Target: a minimum direct gap of 5.7 eV ± 0.1 eV, among 9 crystals with the rock-salt structure. Each minimum direct gap is calculated individually with revPBE in Elk. The geometries used here were relaxed with PBEsol in a separate step.

The mean atomic mass is available for each candidate beforehand:

| candidate | mean atomic mass (u) |
|---|---|
| YN | 51.5 |
| RbCl | 60.5 |
| BaTe | 132.5 |
| SrS | 59.8 |
| AlN | 20.5 |
| NaCl | 29.2 |
| CaTe | 83.8 |
| SrTe | 107.6 |
| AgBr | 93.9 |

The choice of candidate follows a trend seen in earlier results for crystals with the rock-salt structure: a higher mean atomic mass mostly comes with a smaller minimum direct gap.

For BaTe, the first candidate, the calculated minimum direct gap is 2.0 eV. The result is below the target. We move to a lower mean atomic mass and try SrS (59.8 u), which gives 3.0 eV. The value falls short. AlN, with a lower mean atomic mass of 20.5 u, is tried next and gives 5.7 eV. This crystal matches the target of 5.7 eV, and the search ends after three runs.